**Screening of crystals of space group R3m for a target density**

It was to be determined which of 13 crystals of space group R3m has a density of 2.52 g/cm³ within 0.20 g/cm³. Candidates were calculated one after the other using VASP at the r2SCAN level. Known values of the mean atomic mass for the candidates are listed as follows.

\begin{tabular}{lr}
\hline
candidate & mean atomic mass (u) \\
\hline
SnPb3Te4 & 156 \\
Al4InSb5 & 83 \\
NaSeCN & 32 \\
ScGe3H3O6 & 28 \\
Co2Ni2RuSi10 & 41 \\
Al4GaP5 & 33 \\
InB4N5 & 23 \\
CdPbTeS & 120 \\
HfGeSnC & 95 \\
Ga3In2P5 & 59 \\
CsAlBr2Cl2 & 65 \\
HfTa2WC4 & 97 \\
LuYZn17 & 72 \\
\hline
\end{tabular}

Earlier results for crystals of space group R3m show that those with a higher mean atomic mass mostly have a higher density. This is used to guide the choice of candidates.

The search was started with Ga3In2P5. Its density was found to be 4.40 g/cm³. The value exceeds the target. Accordingly, Al4GaP5, whose mean atomic mass is lower at 33 u, was calculated next and yielded 2.70 g/cm³. For Al4GaP5, 2.70 g/cm³ was obtained, which lies within the tolerance. The search was thus completed after two runs.